For InAgSe2 (I-42d), the question is which biaxial strain in the (110) plane gives a mean nearest-neighbour distance of 2.606 Å within 0.001 Å. Each run is an OFR2 calculation in VASP. Calculations are available only at -0.5, 0, +0.5 and +1 %.

The first run, at +0.5 %, gives 2.610 Å. The current result is too high, and stretching a crystal usually moves its atoms apart. The search therefore moves to −0.5 %. This gives 2.602 Å. Drawing a straight line through the last two runs puts the target near 0.00 %. The closest available setting is 0 %, which gives 2.607 Å. This is within the tolerance of the target, and the search ends after three runs.